Minimum direct gap of CdPbSeS (R3m) as a function of biaxial strain in the (0001) plane

For CdPbSeS (R3m), I searched for the biaxial strain in the (0001) plane that gives a minimum direct gap of 1.350 eV, within 0.020 eV. The runs used rev-vdW-DF2 in Quantum ESPRESSO. The settings available to me are -1.5, 0, +1.5 and +3 %, and nothing in between.

I started at 0 %. That gives 1.228 eV. This is too low. I needed a second point to see the direction. At +3 % I get 0.986 eV.

Drawing a straight line through the last two points puts the target near -1.5 %. The nearest setting I can use is -1.5 %. It gives 1.349 eV. This one is within the tolerance. The search is finished.